We are looking for a crystal among 11 crystals of four elements with an effective hole mass of 0.627 mₑ, give or take 0.030 mₑ. Each candidate is calculated in turn with r2SCAN in the unnamed plane-wave code. All geometries were relaxed with rVV10 beforehand. For each candidate, the band gap is already known from earlier calculations:

```
candidate    structure  band gap (eV)
Ge3SnSe2S2          Pm            1.2
GeBi2Te2Se2        R3m            0.3
Sc3GeSbS7         P3m1            0.9
Ge2BiSbTe5        P3m1            0.5
GeBiSb3S7         P3m1            0.6
GeBi2Sb2Te7      P-3m1            0.5
In3GeSbS7         P3m1            0.4
ScGe2SbTe5        P3m1            0.4
AlB3As2N2         Pmm2            0.5
HfTi2Ge3O9        P4mm            1.8
Al2B2P3N         P-6m2            1.1
```

The choice is guided by a trend seen in earlier results for crystals of four elements: the ones with a larger band gap mostly have a larger effective hole mass. Our first calculation is for ScGe2SbTe5. The result is 0.110 mₑ. To bring the value up, we choose a crystal with a larger band gap, namely Al2B2P3N (1.1 eV). The result is 1.002 mₑ. From the last two results, a straight line suggests a band gap of about 0.8 eV. Among the remaining crystals, Sc3GeSbS7 with 0.9 eV is closest. It gives 0.628 mₑ. So this crystal matches within the tolerance, and the search stops here.